I wanted to find which of 10 films with (100) faces has an electron affinity of 2.6 eV, within 0.1 eV, calculating the electron affinity for one candidate at a time with HSE06 in VASP. Before these calculations, I relaxed all structures with LDA.

From earlier calculations I already have the band gap for every candidate, as shown in the following table.

| candidate | crystal structure | film | band gap (eV) |
|---|---|---|---|
| ScIn3Te4(100) | – | 8 Å, Te at the surface | 0.9 |
| HfO2(100) | – | 9 Å, Hf at the surface | 4.6 |
| Sc2GeTe2Se2(100) | Imm2 | 5.6 Å | 1.1 |
| CeO2(100) | I4_1/amd | 8.5 Å | 3.5 |
| Bi2Se3(100) | Pnma | 11.6 Å | 1.5 |
| IrSbS(100) | Pmn2_1 | 3.8 Å | 0.6 |
| Pb5SeS4(100) | I4/mmm | 8.3 Å | 1.6 |
| GaInSb2(100) | Pmn2_1 | 8.8 Å | 1.6 |
| Zr2Hf3O10(100) | – | 9 Å, Zr at the surface | 4.5 |
| ScIn3Te2S2(100) | – | 8 Å, S at the surface | 1.3 |

I guide the choice by a trend seen in earlier results for films with (100) faces: those with a larger band gap mostly have a smaller electron affinity. I began with Sc2GeTe2Se2(100), whose electron affinity I calculated as 3.7 eV. The result is above the target. Next came Pb5SeS4(100), with a larger band gap of 1.6 eV, which gave 3.2 eV. To bring the value down, I picked CeO2(100), with a larger band gap (3.5 eV), and got 2.6 eV. This is the crystal the search was meant to find, and no further candidates need checking.